Among 12 sheets that contain selenium, we seek one with a minimum direct gap of 1.53 eV within 0.04 eV. The calculations use r2SCAN+D3(BJ) as implemented in VASP 6.6.1, one candidate at a time. The table gives the mean nearest-neighbour distance of the candidates, taken from earlier calculations.

| candidate | form | mean nearest-neighbour distance (Å) |
|---|---|---|
| ZrHf2Se6 | single layer | 2.67 |
| W3Se2S4 | single layer | 2.43 |
| GaIn5Se6 | single layer | 2.59 |
| HfPt3Te4Se4 | single layer | 2.60 |
| MoSe2 | 2 layers | 2.54 |
| InSbTe2Se | single layer | 2.92 |
| ScSbSe3 | single layer | 2.72 |
| Sb4Te5Se | 3 layers | 2.99 |
| GaTlTeSe | single layer | 2.66 |
| HfSn2Se5S | single layer | 2.65 |
| SnSe2 | 3 layers | 2.71 |
| Sb2TeSe2 | turned 180°, Se over Se | 2.87 |

In earlier results for sheets that contain selenium, a larger mean nearest-neighbour distance usually accompanies a smaller minimum direct gap. Candidates are chosen with this in mind.

We start with ZrHf2Se6, which gives 0.99 eV. The value lies below the target, so we move to a smaller mean nearest-neighbour distance. W3Se2S4 has 2.43 Å and gives 1.89 eV. The last two results define a straight line. It meets the target at a mean nearest-neighbour distance of roughly 2.53 Å. We take MoSe2 (2.54 Å), the nearest candidate left, and obtain 1.54 eV. With this result inside the tolerance, the search identifies this crystal and stops.